Which of 11 crystals of space group P2_1 has a formation energy of −0.9796 eV/atom, within 0.0300 eV/atom? To answer this, we calculate the formation energy with PBEsol in GPAW, one candidate at a time. The table below lists the mean nearest-neighbour distance of each candidate, taken from earlier calculations.

```
candidate,mean nearest-neighbour distance (Å)
ZrHfO4,2.065
MnFeGe2,2.367
TiGeN2O,1.813
LiGaS2,2.282
Nb2SeCO2,2.057
PdRuSiGe,2.471
Mn2SiGe,2.311
Ir2SbAsS2,2.394
GaInSeS,2.484
Al2CoNi,2.383
Al2CuPt,2.531
```

The choice is guided by earlier results for crystals of space group P2_1. In these, a larger mean nearest-neighbour distance mostly comes with a higher formation energy. We begin with Al2CuPt. Its formation energy comes out as −0.6335 eV/atom. This is too high, so a crystal with a smaller mean nearest-neighbour distance comes next: PdRuSiGe, with 2.471 Å. It gives −0.4995 eV/atom. Contrary to the rule of thumb, PdRuSiGe takes us further from the target. This shows that the mean nearest-neighbour distance is not the only thing that matters, and we go on. Since that is too high, MnFeGe2, with a smaller mean nearest-neighbour distance of 2.367 Å, is next. Result: −0.1890 eV/atom. The result for MnFeGe2 moved away from the target, against the rule of thumb. So the mean nearest-neighbour distance is not all that counts. The search continues. To bring the result down, the next candidate is LiGaS2, whose mean nearest-neighbour distance of 2.282 Å is smaller. It gives −0.9891 eV/atom. That is close enough to −0.9796 eV/atom, and the search ends with this crystal.